# Searching crystals that contain tungsten for a given formation energy

Among 15 crystals that contain tungsten, one with a formation energy of -0.3338 eV/atom, within 0.0600 eV/atom, is wanted. Calculations with PBE+D3(BJ) in GPAW 26.7.0 treat one candidate at a time.

The following table gives the volume per atom of the candidates. The values come from earlier calculations.

| candidate | structure | volume per atom (Å³) |
|---|---|---|
| W3MoTe2Se6 | P3m1 | 20.791 |
| Ta2ReWS8 | Pmm2 | 17.827 |
| W2SeS3 | Pmc2_1 | 18.016 |
| NbWN2Cl2 | Cm | 15.025 |
| NbWMo2S8 | P-6m2 | 17.588 |
| WTeSe | P-3m1 | 21.863 |
| ReWSe2S2 | P3m1 | 18.216 |
| Ta2NbWSe8 | P3m1 | 20.958 |
| NbReWS6 | Cm | 17.466 |
| WMoO4 | Cm | 11.423 |
| ReWTe2Se2 | P-6m2 | 22.117 |
| TaW2MoS8 | P3m1 | 17.689 |
| NbWSe3S | Cm | 19.596 |
| ZrAg2WS4 | P3m1 | 18.145 |
| WO2 | R3m | 11.515 |

Earlier work on crystals that contain tungsten shows a common tendency. Those with the larger volume per atom mostly also have the higher formation energy. The next candidate is chosen with this in mind.

For NbWSe3S, the first candidate, the calculation yields -0.7942 eV/atom. The value lies below the target. A larger volume per atom is called for, and ReWTe2Se2, at 22.117 Å³, gives -0.0757 eV/atom. The last two results define a straight line. It reaches the target at a volume per atom of roughly 21.211 Å³, so Ta2NbWSe8, at 20.958 Å³, is next. Its value is -0.7498 eV/atom. By a linear estimate from the last two results, the target corresponds to a volume per atom near 21.673 Å³. The closest remaining candidate is WTeSe (21.863 Å³), which yields -0.2959 eV/atom. The tolerance is satisfied. The search ends with this crystal.